Problem: which of 16 crystals that contain lead has a transverse speed of sound of 1.65 km/s, to within 0.02 km/s? We calculate the transverse speed of sound with PET-OMat-S in UPET 0.3.1, one candidate at a time.

From earlier calculations we have the following values of volume per atom for the candidates.

```
candidate    structure  volume per atom (Å³)
SnPbTe2         P4/mmm                34.282
Sn3PbSe3S       P4/mmm                27.720
Hf2SiPbO8         Imm2                11.930
TaPb2BiO6         C2/m                15.436
V2GePb            Pmmm                17.402
Pb3Se2S           C2/m                29.020
Pb4TeSeS2         Cmmm                30.015
Pb5SeS4           R-3m                27.629
SiGe2Pb          P-4m2                27.156
FePb2           rutile                24.260
CdPb5S6           C2/m                26.095
Sn3PbSe2S2      P4/mmm                27.023
Sn2Pb3Se3S2         Cm                28.251
Co2Sn3Pb          Fmm2                19.253
GePbCl4           R-3m                26.749
SnPbTe2           R-3m                34.225
```

Previous results for crystals that contain lead indicate that the transverse speed of sound is mostly lower when the volume per atom is larger. That helps us choose among the candidates. Our first candidate, CdPb5S6, gives 1.75 km/s. The value exceeds the target, so Sn3PbSe3S, with a larger volume per atom of 27.720 Å³, comes next and gives 1.91 km/s. For Sn3PbSe3S the rule of thumb fails, since its result lies further from the target. Other factors besides the volume per atom matter, and the search continues. With the result too high, Pb4TeSeS2 follows, having a larger volume per atom of 30.015 Å³. It gives 1.72 km/s. That is too high, so the next candidate has a larger volume per atom: SnPbTe2 (R-3m), with 34.225 Å³. It gives 1.67 km/s. So this is the crystal we were looking for.